Biaxial strain in the (010) plane as a handle on the band gap of Zn3HgSe4 (Pm)

The task is to find the biaxial strain in the (010) plane that brings the band gap of Zn3HgSe4 (Pm) to 1.62 eV, within 0.01 eV, using HSE06@PBE in GPAW 26.7.0. Just so it's clear where the structures come from, they had been relaxed with PBEsol beforehand, not with the method used for these values. Before guessing, remember that the setting can only be -1.5, -1, -0.5 and 0 %, because those are the runs we are able to do.

We start at 0 % and get 1.46 eV. Look at where we started: an end of the range, and the value was already too low. Only one direction is left, so we go to −0.5 %, which gives 1.52 eV. From a linear estimate based on the last two runs, the target should be near −1.33 %, so the next run is at −1.5 %, the nearest available, giving 1.61 eV. Here the result is inside the tolerance, and the search is done after three runs.